For MgCu2 (I4_1/amd), the share of Mg replaced by Cd is varied until the lattice parameter a equals 4.926 Å within 0.002 Å. Each run is a PBEsol calculation in VASP 6.6.1. Calculations can be carried out for 0, 25, 50, 75 and 100 % only, and at no other setting.

The search starts at 100 %, which gives 4.944 Å. Result of the first run, made at an extreme setting: too high. This leaves settings on one side only. 75 % is run next and gives 4.932 Å. The last step went in the right direction but not far enough. The next run is at 50 %, further on. It gives 4.922 Å. The results for the adjacent settings 50 % and 75 % enclose 4.926 Å, yet each lies outside the tolerance. The closest result belongs to 50 % and amounts to 4.922 Å. Joining the two results by a straight line gives an estimate of about 60 % for the target.